# On the pressure required for a specified mean nearest-neighbour distance in NaLiB2O4 (I-4)

For NaLiB2O4 (I-4), the pressure is to be found at which the mean nearest-neighbour distance equals 1.6298 Å within 0.0008 Å. To this end, a series of calculations is performed in UPET with PET-MAD-S 1.6. Runs were possible at 0, 1.5, 3, 4.5 and 6 GPa only, and the discussion below is confined to these settings.

As a starting point, the calculation at 0 GPa gives 1.6403 Å. At 3 GPa, the calculation gives 1.6321 Å. This setting was selected because the preceding value was too high and because pressure usually brings the atoms closer together. From the last two runs, a linear estimate gives about 3.8 GPa. Of the available settings, 4.5 GPa lies closest, and it yields 1.6282 Å. It follows that none of the available settings satisfies the criterion. The target of 1.6298 Å lies between the values obtained at 3 GPa and 4.5 GPa, two neighbouring settings, but each deviates by more than the tolerance. The smaller deviation belongs to 4.5 GPa, at 1.6282 Å. By linear interpolation, the target would be reached at approximately 3.9 GPa.